Task: find the pressure at which the density of Ga2B3As2N3 (Cm) reaches 5.59 g/cm³, within 0.01 g/cm³. Calculations use MACE-MPA-0 in MACE 0.3.16. We can run at 0, 2, 4 and 6 GPa and at no other setting.

Run 1 at 4 GPa gives 5.52 g/cm³.

The last result was too low. The next step follows because pressure raises the density. It is 6 GPa, which gives 5.59 g/cm³.

This is within the tolerance. The search ends after two runs.